Searching crystals of space group I-42d that contain nitrogen for a given minimum optical phonon frequency

Among 9 crystals of space group I-42d that contain nitrogen, which one has a minimum optical phonon frequency of 146.81 cm⁻¹ to within 7.00 cm⁻¹? I find out by calculating candidates one by one with PBEsol, in Quantum ESPRESSO.

For every candidate I already have the mean atomic mass, as the following table shows.

| candidate | mean atomic mass (u) |
|---|---|
| ZnCN2 | 26.4 |
| CaGeN2 | 35.2 |
| LiPN2 | 16.5 |
| MgGeN2 | 31.2 |
| GaInN2 | 53.1 |
| MgTiN2 | 25.0 |
| MgSiN2 | 20.1 |
| TiCdN2 | 47.1 |
| ScInN2 | 46.9 |

In earlier results for crystals of space group I-42d that contain nitrogen, crystals with a higher mean atomic mass mostly had a lower minimum optical phonon frequency. I rely on this when picking the next candidate.

1. For GaInN2, the first candidate, the result is 137.09 cm⁻¹.
2. The value falls short of the target. Next comes ScInN2, with a lower mean atomic mass of 46.9 u, and it gives 132.16 cm⁻¹.
3. This goes against the rule: ScInN2 lies further from the target than before. So mean atomic mass alone does not settle the matter, and I continue. Since the result lies below the target, I choose a candidate with a lower mean atomic mass. It is CaGeN2 (35.2 u), and the result is 146.37 cm⁻¹.

This crystal meets the target of 146.81 cm⁻¹, so the search ends here.